### A screen of crystals that contain tin for a chosen effective electron mass

Target: an effective electron mass of 0.6 mₑ, within 0.1 mₑ, from a pool of 10 crystals that contain tin. Each run covers one candidate, using rev-vdW-DF2 in CP2K. The structures had been relaxed beforehand with PBEsol. For each candidate, the minimum direct gap from earlier calculations is as follows.

```
candidate           minimum direct gap (eV)
Si4SnC5 (P3m1)                          2.5
Li2CdSnS4 (Pmn2_1)                      2.0
MgSnN2 (R-3m)                           2.0
Si2SnO6 (C2)                            3.7
HfSnO4 (P2_1/m)                         2.7
HfSnS4 (Imma)                           0.3
Mg2Sn2SeS3 (Pm)                         0.7
ZnSn2F6 (Immm)                          3.2
ZrSn2N4 (R3m)                           1.1
GeSn5N8 (Pm)                            0.4
```

For crystals that contain tin, earlier results mostly pair a larger minimum direct gap with a larger effective electron mass. Candidates are picked with this in mind. For HfSnO4, the first candidate, the result is 0.4 mₑ. Too low. Moving to a larger minimum direct gap, we try Si2SnO6 (3.7 eV) and get 0.5 mₑ. Here the search ends, since this is the crystal that was looked for.